# Finding the share of Cu replaced by Ag that gives LiCuS (P4_2/mmc) a chosen density

Our target is a density of 4.11 g/cm³ for LiCuS (P4_2/mmc), with a tolerance of 0.03 g/cm³. The setting we vary is the share of Cu replaced by Ag, and each run uses PET-OMAD-S in UPET 0.3.1. The available settings are 0, 25, 50, 75 and 100 %. Calculations at any other setting cannot be requested.

A first run at 100 % yields 4.69 g/cm³. The first run used the setting at one end of the available range, and its result was too high. That leaves only the settings on one side, so the workflow moves on to 75 %, which gives 4.58 g/cm³. The last step went the right way but not far enough, so the next run is at 50 %, further on. It gives 4.45 g/cm³. That step helped but did not reach the target. A run further on, at 25 %, gives 4.28 g/cm³. We moved in the right direction but are not there yet. Going further, to 0 %, gives 4.10 g/cm³. That is close enough to 4.11 g/cm³ to fall within the tolerance, and the search stops after five runs.

The table below lists every run described above, in the order in which it was made.

| share replaced (%) | density (g/cm³) |
|---|---|
| 100 | 4.69 |
| 75 | 4.58 |
| 50 | 4.45 |
| 25 | 4.28 |
| 0 | 4.10 |